The goal is a volume per atom of 14.28 Å³ for TiNbAl2Ru4 (R-3m), within 0.02 Å³. We change the biaxial strain in the (0001) plane and calculate the volume per atom with PBE, using the unnamed code. The available settings are -1, -0.5, 0, +0.5 and +1 %. No other values can be used.

We start at 0 %. The result is 14.45 Å³. The value so far is too high. Since stretching a crystal usually gives it more volume, we move to -1 %. It gives 14.29 Å³. We are close enough to 14.28 Å³ now, so we stop. In total we made two runs.